It is to be found which of 10 crystals of space group P4/mmm reaches a density of 5.5 g/cm³ to within 0.3 g/cm³. For this, AM05 calculations in VASP are run on one candidate at a time.

Each candidate is listed below with its mean atomic mass, which was known beforehand.

| candidate | mean atomic mass (u) |
|---|---|
| Al2RhRu | 64.5 |
| FePd | 81.1 |
| HfNbC2 | 73.9 |
| Na2TiMoO6 | 28.6 |
| In2Co | 96.2 |
| TiRu2Mo | 86.5 |
| ZrHfCN | 73.9 |
| K2NaScF6 | 26.0 |
| CoNiC2 | 35.4 |
| Co2Ni5Pt | 75.8 |

Among crystals of space group P4/mmm, a higher mean atomic mass has mostly been found together with a higher density in earlier results. The choice of the next candidate is guided by this.

A first calculation was made for Al2RhRu, giving 8.2 g/cm³.

That is too high, so the next candidate should have a lower mean atomic mass: CoNiC2, with a mean atomic mass of 35.4 u. It gives 7.8 g/cm³.

Since the result was too high, K2NaScF6 was chosen next for its lower mean atomic mass of 26.0 u. A value of 2.7 g/cm³ was obtained.

The linear estimate based on the last two results is a mean atomic mass of about 31.2 u. Since Na2TiMoO6, with 28.6 u, comes nearest among the remaining candidates, it was chosen, and 4.1 g/cm³ was found.

At this stage the search is considered complete, with no crystal found. The results so far, read together with the search rule, point to a mean atomic mass between 28.6 u and 35.4 u. No untried candidate is located in that range. Of all the results, the one for Na2TiMoO6 came closest, at 4.1 g/cm³. The total effort amounted to four runs.